Protocol: finding a chosen formation energy within a set of crystals that contain germanium

The formation energy is to be calculated with revPBE in SIESTA, one crystal at a time, until one of 11 crystals that contain germanium is found with a value of -2.484 eV/atom, within 0.090 eV/atom.

Before the search starts, the volume per atom of the candidates is already available from earlier calculations. The values are collected here.

| candidate | structure | volume per atom (Å³) |
|---|---|---|
| ZrGeO4 | I4_1/a | 11.0 |
| Co3PtSi3Ge | Pm | 13.2 |
| Si3Ge3C2 | R3m | 16.9 |
| HfGeO4 | I4_1/a | 10.8 |
| ZrTaGe2 | R-3m | 19.7 |
| Ge2Sn2Te3Se | Cm | 31.3 |
| PdIr3Si3Ge | Pm | 15.3 |
| Co2Pt2Si3Ge | Pm | 14.2 |
| Ir4Si3Ge | Pm | 15.0 |
| HfTiSi2Ge2 | F222 | 16.5 |
| Co3NiSi3Ge | Pm | 12.4 |

The choice of candidates is guided by a trend seen in earlier results for crystals that contain germanium: where the volume per atom is larger, the formation energy is mostly higher as well.

The first run is for Ir4Si3Ge and gives -0.558 eV/atom. Because the last result exceeds the target, HfGeO4 is taken next for its smaller volume per atom of 10.8 Å³. Its result is -2.464 eV/atom. The deviation is within the tolerance. The crystal sought has therefore been found after two runs.